To pin down the biaxial strain in the (0001) plane at which Ga4TeSe2S (P3m1) had a mean nearest-neighbour distance of 2.4897 Å, within 0.0020 Å, a series of PBE+D3(BJ) runs was made in VASP 6.6.1. Only a fixed set of settings was available for the simulations: -1.5, 0, +1.5 and +3 %.

A first calculation at 0 % yielded 2.4673 Å. With the current value too low, the search drew on a basic fact: stretching a crystal usually moves its atoms apart. Following it, the next run was made at +1.5 % and gave 2.4782 Å. Fitting a straight line to the last two runs gave an estimate of about +3.1 %. The closest available setting was +3 %, and it yielded 2.4899 Å. With that, the target of 2.4897 Å was met, and the search stopped.

Each run mentioned above is listed here in the order in which it was done.

| strain (%) | mean nearest-neighbour distance (Å) |
|---|---|
| 0 | 2.4673 |
| 1.5 | 2.4782 |
| 3 | 2.4899 |